Which of 11 crystals of three elements has a band gap of 2.105 eV, to within 0.100 eV? The band gap is obtained candidate by candidate from r2SCAN+rVV10 calculations in VASP 6.6.1. The calculations start from structures that had already been relaxed with r2SCAN.

The following table gives the known mean atomic mass of every candidate.

\begin{tabular}{lrr}
\hline
candidate & structure & mean atomic mass (u) \\
\hline
BeSiN2 & P3m1 & 16 \\
MgZnO2 & Fd-3m & 30 \\
CaY2Se4 & spinel & 76 \\
In2Ni3Bi2 & C2/m & 118 \\
NbVO5 & Cm & 32 \\
BeReN2 & P6\_3/mmc & 56 \\
TiNiO3 & R-3 & 31 \\
GaAlAs2 & R3m & 62 \\
CsMnI3 & P6\_3/mmc & 114 \\
Ga2SbN & P3m1 & 69 \\
AlCuPt & Imma & 95 \\
\hline
\end{tabular}

Earlier calculations on crystals of three elements indicate that mean atomic mass and band gap mostly move in opposite directions: a higher mean atomic mass usually accompanies a smaller band gap. The candidates are chosen accordingly.

The first candidate is MgZnO2, with a band gap of 3.423 eV. This is too high, so a crystal with a higher mean atomic mass is taken next: GaAlAs2, whose mean atomic mass is 62 u. It gives 1.309 eV. A linear estimate from the last two results puts the target near a mean atomic mass of 50 u. The nearest remaining candidate is BeReN2, at 56 u, which yields 0.000 eV. Against the expected trend, BeReN2 gives a result further from the target. The mean atomic mass is evidently not the only factor, and the search goes on. Since the result is too low, TiNiO3 is chosen next for its lower mean atomic mass (31 u). Its calculation yields 2.097 eV. The result matches the target of 2.105 eV within the tolerance, so this is the crystal that was looked for.